Screening crystals that contain zinc by Young's modulus

To find which of 13 crystals that contain zinc reaches a Young's modulus of 187.5 GPa within 6.0 GPa, calculations with SevenNet-0 in SevenNet are made candidate by candidate.

The mean nearest-neighbour distance of each candidate is known from earlier calculations and is listed below.

\begin{tabular}{lrr}
\hline
candidate & structure & mean nearest-neighbour distance (Å) \\
\hline
Mg3Zn3Cd2O8 & Cm & 2.02 \\
HfZnO3 & R3c & 2.03 \\
MgZn4O5 & R3m & 2.00 \\
MgZnTe2 & P4/mmm & 2.94 \\
Zn3HgO4 & P3m1 & 2.03 \\
ZnSnO3 & R3c & 2.04 \\
ZnSnO3 & R32 & 2.06 \\
MgZnSiGeO6 & R3 & 1.87 \\
ZnCd3Te4 & P-43m & 2.76 \\
Zn2Cd2TeSe3 & P3m1 & 2.58 \\
ZnGa2O4 & spinel & 2.01 \\
MgZnS2 & P4/mmm & 2.58 \\
HfZn2PbO6 & R3 & 2.04 \\
\hline
\end{tabular}

Among crystals that contain zinc, a larger mean nearest-neighbour distance has mostly gone with a lower Young's modulus in earlier results, and this guides the search.

To begin with, ZnSnO3 (R3c) is calculated and yields 172.9 GPa. Too low a result calls for a smaller mean nearest-neighbour distance, and MgZn4O5, with 2.00 Å, gives 104.9 GPa. Against expectation, MgZn4O5 led away from the target, so factors besides the mean nearest-neighbour distance matter. The search continues nonetheless. Since the result is too low, the next candidate has a smaller mean nearest-neighbour distance. This is MgZnSiGeO6, at 1.87 Å, and it gives 188.5 GPa. The crystal thus meets the target within the tolerance, and the search ended.